Target: a lattice parameter c of 20.286 Å for CoRuSi4 (R-3m), within 0.010 Å. The setting varied is pressure, and each run uses PET-OMat-S in UPET 0.3.1. No settings other than 0, 2, 4 and 8 GPa are available for calculation.

Starting at 4 GPa gives 20.170 Å.

Current value: too low. As pressure usually shortens the lattice parameters, the search turns to 2 GPa, which returns 20.226 Å.

The straight line through the two most recent runs meets the target at about -0.1 GPa. At 0 GPa, the nearest setting, the result is 20.289 Å.

That is close enough to 20.286 Å, and the search finishes here.